## ZrPtGe (half-Heusler): finding the strain along [110] under uniaxial stress that gives the wanted volume per atom

We want the volume per atom of ZrPtGe (half-Heusler) to be 19.87 Å³, give or take 0.01 Å³. The setting we change is the strain along [110] under uniaxial stress. Each run is a PW91 calculation in VASP. Pick from -3, -2, -1 and 0 %. Those are the only settings we can run.

At -3 %, the first run gives 19.80 Å³. With the value too low, we look to what we know: stretching a crystal usually gives it more volume. This points to -1 %, which gives 19.93 Å³. From the last two runs, a linear estimate puts the target at about -1.9 %. We take -2 %, the closest available. It gives 19.87 Å³. This is close enough to the target of 19.87 Å³, and we stop after three runs.